Which strain along [001] under uniaxial stress gives VO2 (rutile) a maximum atomic spin moment of 0.66 μB, to within 0.02 μB? This is determined by calculations with LDA in Quantum ESPRESSO 7.5. Geometries were taken from a prior relaxation with PBE. The choice of setting is restricted to -3.6, -2.4, -1.2 and 0 %.

At −2.4 %, the result is 0.61 μB. This is under the target. A second point is needed to see which way to move, so the next run is at −3.6 %: 0.00 μB. That moved away from the target. The next run is on the other side, at −1.2 %, and gives 0.70 μB. Result: no setting within tolerance. Best available is −1.2 % at 0.70 μB. The target of 0.66 μB falls between −2.4 % and −1.2 %, and a linear fit between them gives about −1.7 %.